# SiGe (zinc blende): finding the biaxial strain in the (001) plane that gives the wanted band gap

We want the band gap of SiGe (zinc blende) to be 0.66 eV, give or take 0.01 eV. The setting we change is the biaxial strain in the (001) plane. Each run is an r2SCAN calculation in VASP. The calculations can be done at -1.5, -1, -0.5 and 0 %. No other settings are available.

At 0 %, the first run gives 0.77 eV.

The first run sat at one end of the settings, and the value was too high. There is nowhere to go but the other way. So the next run uses -1 %, which gives 0.66 eV. The search ends here, after two runs, since this result meets the target within the tolerance.